# NiSi2 (fluorite): reaching a target mean nearest-neighbour distance by varying the thickness of a film with (111) faces

The mean nearest-neighbour distance of NiSi2 (fluorite) depends on the thickness of a film with (111) faces. We look for the thickness of a film with (111) faces that gives 2.3411 Å, within 0.0006 Å. For this we run PBE calculations in VASP. The runs are limited to 9.4, 12.6, 15.7 and 18.9 Å.

At 15.7 Å, the first run gives 2.3393 Å. The value falls short of the target. A second run is needed to see the trend. At 12.6 Å we get 2.3357 Å. The result drifted from the target. So we turn around and run at 18.9 Å. It gives 2.3413 Å. The tolerance is met. The search took three runs in total.